### Reaching a target volume per atom for TaWMo (Fmm2) by adjusting the biaxial strain in the (001) plane

Our task concerns TaWMo (Fmm2). We look for the biaxial strain in the (001) plane at which its volume per atom is 16.827 Å³, within 0.050 Å³. The calculations use EAM and run in LAMMPS. Only the following settings can be chosen for a run: -3, -1.5, 0, +1.5 and +3 %.

At 0 %, the first calculation yields 16.396 Å³. The current value is too low. Here the physics helps, since stretching a crystal usually gives it more volume. The next setting is therefore +3 %. It gives 16.933 Å³. One result is above the target and one is below. They come from 0 % and +3 %. So we run at +1.5 %, between them, and obtain 16.669 Å³. The search ends without a match. The target is 16.827 Å³. It lies between the results for +1.5 % and +3 %, which are neighbouring settings. Neither result is within the tolerance. +3 % comes closest, with 16.933 Å³. By linear interpolation, the target would be reached at about +2.4 %.